Finding the shear strain between [11-20] and [0001] that gives Co3Pt2Re3 (P-6m2) the wanted mean nearest-neighbour distance

So here's the problem: for Co3Pt2Re3 (P-6m2), what shear strain between [11-20] and [0001] gives a mean nearest-neighbour distance of 2.6113 Å, to within 0.0008 Å? We'll work it out with MACE-MPA-0 calculations in MACE. The set of possible runs is limited to 0, +0.75, +1.5 and +2.25 %.

We start at +1.5 % and get 2.6062 Å.

We're below the target, and from one run we can't see which way to go. The next run, at +2.25 %, gives 2.6012 Å.

A straight line through the last two results hits the target at roughly +0.73 %. The nearest setting to that is +0.75 %, which gives 2.6112 Å.

This is close enough to the target of 2.6113 Å, and we can stop.